To find which of 12 crystals that contain oxygen has a band gap of 7.3 eV within 0.1 eV, I calculated the candidates one by one using VASP at the mTASK level. The structures used here had previously been relaxed with HSE06. The search draws on the known mean atomic mass of each candidate, given in this table.

| candidate | structure | mean atomic mass (u) |
|---|---|---|
| NaScO2 | R-3m | 24.99 |
| Zn2GeO4 | Cmmm | 38.20 |
| NaLiCO3 | P6_3/mmc | 14.99 |
| MgMnW2O8 | P2 | 47.91 |
| AlCuO2 | R-3m | 30.63 |
| BaNb6O16 | Amm2 | 41.34 |
| Zn2PbO4 | Cmmm | 57.42 |
| ScTaPb2O6 | Fm-3m | 73.63 |
| KO | P4_2/mnm | 27.55 |
| Zn2SiO4 | Cmmm | 31.83 |
| ZnCdSn2O6 | R3 | 51.12 |
| LiScO2 | R-3m | 20.97 |

Earlier results for crystals that contain oxygen show that those with a higher mean atomic mass mostly have a smaller band gap, and I used this to guide the choice.

A first calculation for NaScO2 gave 5.5 eV.

This is too low, so I turned to a crystal with a lower mean atomic mass: NaLiCO3, whose mean atomic mass is 14.99 u. It gave 7.2 eV.

That places the crystal within the tolerance, and the search among the candidates ended there.